## Fermi velocity of Cu2NF (P-4m2) as a function of pressure

Target: a Fermi velocity of 3.690 ×10⁵ m/s for Cu2NF (P-4m2), within 0.009 ×10⁵ m/s. Setting varied: pressure. Method: r2SCAN in GPAW. The data set covers 0, 5, 10 and 15 GPa and no other settings.

Run 1 is at 10 GPa. The result is 3.758 ×10⁵ m/s.

The result is above the target. A second run at 5 GPa shows the direction. It gives 3.696 ×10⁵ m/s. The target is met within the tolerance. The search ends after two runs.